## A target degree of spin polarisation near the Fermi level among crystals of space group F-43m that contain iron

Which of 12 crystals of space group F-43m that contain iron has a degree of spin polarisation near the Fermi level of 23.71 %, within 3.00 %? We calculate the degree of spin polarisation near the Fermi level for one candidate at a time, with r2SCAN in VASP. PBEsol provides the relaxed structures. The calculations here start from them. The mean atomic mass needs no new calculation. The table shows it for each candidate.

| candidate | mean atomic mass (u) |
|---|---|
| FeCoNi2 | 58.0 |
| MnFeCoSn | 72.1 |
| MnFeCoGe | 60.6 |
| YNbFe4 | 67.5 |
| YHfFe4 | 81.8 |
| GdScFe4 | 70.9 |
| MnGaFeCo | 59.9 |
| VAlFeCo | 48.2 |
| MnInFeCo | 71.1 |
| FePd2Pt | 115.9 |
| YZrFe4 | 67.3 |
| CrFeCoGe | 59.9 |

For crystals of space group F-43m that contain iron, earlier results link the two properties: when the mean atomic mass is higher, the degree of spin polarisation near the Fermi level is mostly lower. We choose candidates with this in mind.

The search begins with VAlFeCo, at a degree of spin polarisation near the Fermi level of 93.49 %. The result lies above the target. The next candidate needs a higher mean atomic mass. We take MnFeCoSn (72.1 u) and get 51.31 %. The linear estimate gives a mean atomic mass of about 87.7 u. Of the crystals left, YHfFe4 lies nearest, at 81.8 u. We get 24.40 %. This is the crystal we are looking for, so the search ends.